### Finding the right mean nearest-neighbour distance among crystals of space group P1

Which of these 9 crystals of space group P1 has a mean nearest-neighbour distance of 2.541 Å, give or take 0.030 Å? We work through them one by one with PBE runs in VASP 6.6.1.

The mean atomic mass of each candidate is already known:

| candidate | mean atomic mass (u) |
|---|---|
| ZnAg2SiSe4 | 78.1 |
| WO3 | 58.0 |
| YScNb2O8 | 37.3 |
| Mg4Si2GeSnN8 | 28.5 |
| YInSiGeO7 | 37.9 |
| TaNb3P4 | 72.9 |
| Ba4Sn3PbS8 | 85.6 |
| Mg4SiGe2SnN8 | 31.3 |
| ZrHf3O8 | 62.9 |

Among crystals of space group P1, a higher mean atomic mass mostly goes with a larger mean nearest-neighbour distance in earlier results. We use that to guide the choice. The first run is Mg4SiGe2SnN8, giving 1.904 Å. Too low, so we chose TaNb3P4, with a higher mean atomic mass of 72.9 u. It gives 2.537 Å. This is the crystal we were looking for, found after two runs.